Minimum direct gap of Ba2PbO4 (I4/mmm) as a function of pressure

Which pressure brings the minimum direct gap of Ba2PbO4 (I4/mmm) to 1.647 eV, within 0.050 eV? LDA calculations in GPAW 26.7.0 are made at several settings to find out. The crystal structures were relaxed beforehand with PBE. The available settings are limited to 0, 5, 10, 15 and 20 GPa.

Starting at 0 GPa gives a value of 1.490 eV.

An end-of-range setting was used first. Its value was too low, and only one direction was left open. The next run, at 5 GPa, gave 1.745 eV.

Settings 0 GPa and 5 GPa are neighbours, and the target of 1.647 eV lies between their results. Neither result falls within the tolerance. The closest is 5 GPa, with 1.745 eV. A linear interpolation between the two reaches the target at about 3.1 GPa.